Here is a search problem. Which of these 12 crystals of 5 elements has a minimum direct gap of 3.5 eV to within 0.1 eV? We answer it with GPAW 26.7.0 at the PBEsol level, one candidate after another. Here is the formation energy of each candidate, taken from earlier calculations.

```
candidate           formation energy (eV/atom)
LiY3TeSeS3 (P-6)                        -1.392
Ti2SiGeN4O2 (P1)                        -1.453
LaLuYScO6 (R3)                          -3.499
BaCdWMoO8 (I-4)                         -2.174
NaHfNbPbO6 (F-43m)                      -2.541
Ba4Y2ScGaSe10 (Cm)                      -1.786
BaSr2TiMoO8 (R3m)                       -2.806
BaSr2TiWO8 (R3m)                        -2.843
NaPTeH2O3 (Cm)                          -1.352
CsKPbH6O6 (R3)                          -1.234
Ba2Ca2BiAsS (I4mm)                      -1.330
Ca3Li3SbAsP (P-6)                       -1.005
```

To choose the next candidate, we use a trend from earlier results for crystals of 5 elements: where the formation energy is higher, the minimum direct gap is mostly smaller.

Starting with BaCdWMoO8, we get 2.6 eV.

Since the result is too low, BaSr2TiWO8 comes next. Its formation energy of -2.843 eV/atom is lower. The calculation gives 3.5 eV.

So this crystal is the one we were looking for.